This search goes through 11 crystals of three elements for a maximum zone-centre phonon frequency without LO shift of 268.86 cm⁻¹, within 10.00 cm⁻¹. PET-OMAD-S calculations in UPET 0.3.1 treat one candidate at a time. Earlier calculations give the mean nearest-neighbour distance of each candidate:

<table>
<tr><th>candidate</th><th>mean nearest-neighbour distance (Å)</th></tr>
<tr><td>HfTa3Si8 (Amm2)</td><td>2.52</td></tr>
<tr><td>Ti4SiC (Imma)</td><td>2.19</td></tr>
<tr><td>TiTaAl6 (C2/m)</td><td>2.69</td></tr>
<tr><td>Ag2PdBr4 (P4/mmm)</td><td>2.59</td></tr>
<tr><td>Sc3V3N8 (P-6)</td><td>1.82</td></tr>
<tr><td>Ti3W3Si4 (Amm2)</td><td>2.46</td></tr>
<tr><td>HfTaSi4 (Amm2)</td><td>2.54</td></tr>
<tr><td>TaCu2Ir (P4/mmm)</td><td>2.63</td></tr>
<tr><td>ZnSiN2 (P-6m2)</td><td>1.92</td></tr>
<tr><td>In4Sb3P (Cm)</td><td>2.69</td></tr>
<tr><td>Hf6CN3 (Pm)</td><td>2.24</td></tr>
</table>

In earlier results for crystals of three elements, mean nearest-neighbour distance and maximum zone-centre phonon frequency without LO shift mostly move in opposite directions. A candidate with a larger mean nearest-neighbour distance is therefore expected to have a lower maximum zone-centre phonon frequency without LO shift.

Starting with TaCu2Ir gives 222.71 cm⁻¹. The result falls short of the target, so a crystal with a smaller mean nearest-neighbour distance follows. HfTaSi4, with 2.54 Å, gives 446.26 cm⁻¹. Linear estimate: a mean nearest-neighbour distance of about 2.61 Å. Nearest remaining candidate: Ag2PdBr4, at 2.59 Å. Result: 271.52 cm⁻¹. This crystal meets the target of 268.86 cm⁻¹, and the search ends after three runs.